Using VASP with PBE, the density is calculated for one candidate at a time, to find which of 13 crystals of space group F-43m that contain platinum has a value of 11.165 g/cm³, within 0.200 g/cm³. For every candidate, the mean atomic mass is already available, as shown below.

```json
[
  {"candidate": "CoAuPtSn", "mean atomic mass (u)": 142.42},
  {"candidate": "CuAgPtSn", "mean atomic mass (u)": 121.30},
  {"candidate": "AlAgPtRu", "mean atomic mass (u)": 107.75},
  {"candidate": "MnGaCuPt", "mean atomic mass (u)": 95.82},
  {"candidate": "TiCu2Pt", "mean atomic mass (u)": 92.51},
  {"candidate": "MnGaPtRu", "mean atomic mass (u)": 105.20},
  {"candidate": "GaNiCuPt", "mean atomic mass (u)": 96.76},
  {"candidate": "GaAg2Pt", "mean atomic mass (u)": 120.14},
  {"candidate": "InCuPtSn", "mean atomic mass (u)": 123.04},
  {"candidate": "Li2GaPt", "mean atomic mass (u)": 69.67},
  {"candidate": "GdAgHgPt", "mean atomic mass (u)": 165.20},
  {"candidate": "AuPdPtSn", "mean atomic mass (u)": 154.30},
  {"candidate": "GaNiPtRe", "mean atomic mass (u)": 127.43}
]
```

Previous results for crystals of space group F-43m that contain platinum indicate that the density is mostly higher where the mean atomic mass is higher. This relation guided the search. CoAuPtSn is calculated first, with a result of 14.148 g/cm³. The value is too high. The next choice is therefore GaNiCuPt, which has a lower mean atomic mass of 96.76 u, and its result is 12.137 g/cm³. A straight line through the two latest results points to a mean atomic mass near 74.69 u. The remaining candidate closest to this is Li2GaPt (69.67 u). The calculation yields 8.294 g/cm³. The last two results give a straight line. The target lies at a mean atomic mass of about 89.91 u. Of the candidates left, TiCu2Pt is closest (92.51 u). It gives 10.902 g/cm³. A linear estimate points to a mean atomic mass of about 94.81 u. Among the remaining crystals, MnGaCuPt is closest (95.82 u). For it, 11.190 g/cm³ is found. This matches the target of 11.165 g/cm³ within the tolerance, so the search among the crystals ends here.